## Which of the crystals of two elements has the wanted volume per atom

This search covers 12 crystals of two elements. The target is a volume per atom of 22.2 Å³, within 1.0 Å³, and each candidate gets its own PW91 run in GPAW.

The mean atomic mass of each candidate is already known:

```json
[
  {"candidate": "LiZn (Cmmm)", "mean atomic mass (u)": 36.16},
  {"candidate": "CsCl (CsCl type)", "mean atomic mass (u)": 84.18},
  {"candidate": "MgO (wurtzite)", "mean atomic mass (u)": 20.15},
  {"candidate": "K2Se (antifluorite)", "mean atomic mass (u)": 52.39},
  {"candidate": "LiAs (P4/mmm)", "mean atomic mass (u)": 40.93},
  {"candidate": "WMo (CsCl type)", "mean atomic mass (u)": 139.90},
  {"candidate": "Si3Ge5 (P-43m)", "mean atomic mass (u)": 55.93},
  {"candidate": "SnO2 (fluorite)", "mean atomic mass (u)": 50.24},
  {"candidate": "YSe (rock salt)", "mean atomic mass (u)": 83.94},
  {"candidate": "InSi (I-4m2)", "mean atomic mass (u)": 71.45},
  {"candidate": "GeO2 (rutile)", "mean atomic mass (u)": 34.88},
  {"candidate": "ZnCd (WC type)", "mean atomic mass (u)": 88.89}
]
```

In crystals of two elements, a larger volume per atom mostly goes with a higher mean atomic mass, according to earlier results. This guides the search. We start with YSe, which gives 23.9 Å³. Above target. Si3Ge5 has a lower mean atomic mass, 55.93 u, and gives 22.5 Å³. That matches 22.2 Å³. The search ends after two runs.